Tuning the lattice parameter b of TaNbN2 (Pmm2) by pressure

For TaNbN2 (Pmm2), the lattice parameter b should reach 2.9621 Å, give or take 0.0030 Å. The setting varied is the pressure, and each run uses revPBE in SIESTA. Runs are available only at the following settings: 0, 5, 10 and 15 GPa.

A first run at 10 GPa yields 2.9374 Å. The value so far is too low. Since pressure usually shortens the lattice parameters, the next setting to try is 5 GPa, and it gives 2.9528 Å. Drawing a straight line through the last two results puts the target near 2.0 GPa. The closest setting on offer is 0 GPa, and it gives 2.9683 Å. Between 0 GPa and 5 GPa there is no available setting, and neither of them comes within the tolerance of the target. The target, 2.9621 Å, still lies between their two results. The closer of the pair is 0 GPa, at 2.9683 Å, and a straight-line estimate places the target at about 2.0 GPa.